Among 10 crystals that contain platinum, I wanted one with a density of 11.6 g/cm³, to within 0.2 g/cm³. The density was calculated with PBEsol in GPAW for one candidate at a time.

This table gives the mean atomic mass of each candidate, known before the search.

```
candidate              mean atomic mass (u)
Co3Pd2PtSi3 (Amm2)                     74.3
Cu3Pt (P4/mmm)                         96.4
AuPtGe7Sn (P1)                        101.9
Co2NiPtGe4 (Pm)                        82.8
HfPtSi (Pnma)                         133.9
Pt2SiGe (P2_1/c)                      122.7
HfPtGe (half-Heusler)                 148.7
ScPtSb (half-Heusler)                 120.6
Pt2Ge3 (Pnma)                         121.6
Al3Pt (P4/mmm)                         69.0
```

Earlier results for crystals that contain platinum show that those with a higher mean atomic mass mostly have a higher density. I used this to guide the choice. I began with Pt2SiGe and got 13.1 g/cm³. Since the result is above the target, I picked AuPtGe7Sn, with a lower mean atomic mass of 101.9 u. Its result is 9.0 g/cm³. From a linear estimate over the last two runs, the mean atomic mass should be about 115.1 u. The closest remaining candidate is ScPtSb at 120.6 u, which gives 9.6 g/cm³. Below the target, so I went to a higher mean atomic mass. Pt2Ge3 (121.6 u) gives 11.7 g/cm³. That matches the target of 11.6 g/cm³ within the tolerance, so this crystal is the one, found after four runs.